This search looks for the strain along [100] under uniaxial stress at which the uniaxial stress of HfTi5CN5 (Cm) hits 2.3 GPa to within 0.5 GPa, using PBE as implemented in Quantum ESPRESSO 7.5. Calculations can be done at -1, -0.5, +0.5 and +1 %, and at no other setting.

The first run, at −0.5 %, gives −2.4 GPa. Our last value was too low, and since more stretching needs more tensile stress, we know where to look next. The run at +0.5 % gives 2.3 GPa. That is within the tolerance, so the search ends here.